Which of 12 crystals that contain selenium has a minimum direct gap of 1.39 eV, within 0.08 eV? The minimum direct gap is calculated for one candidate at a time with LDA in VASP. The geometries were taken from a preceding relaxation with PBEsol. Each candidate's mean atomic mass is available beforehand and is shown below.

| candidate | structure | mean atomic mass (u) |
|---|---|---|
| Pb5Te2Se3 | C2/m | 153 |
| Zn2SeS | P3m1 | 60 |
| Tl2SnSe3 | P-1 | 127 |
| TaNbSe5 | P2/m | 96 |
| MgZnSe2 | P3m1 | 62 |
| NaInSe2 | R-3m | 74 |
| Ga5CuSe8 | P-42m | 75 |
| Pb2TeSe | R-3m | 155 |
| VAlSe4 | I-4 | 66 |
| ZrSeO | P2_13 | 62 |
| ZnH4SeN2 | P2_1 | 22 |
| GeSe2 | I-42d | 77 |

In crystals that contain selenium, as earlier results show, those with a higher mean atomic mass mostly have a smaller minimum direct gap. The search is directed accordingly.

The search begins with Ga5CuSe8. Its minimum direct gap is 0.43 eV.

This is too low, so a crystal with a lower mean atomic mass comes next: Zn2SeS, whose mean atomic mass is 60 u. It gives 1.37 eV.

This crystal matches the target of 1.39 eV within the tolerance and is the one that was looked for.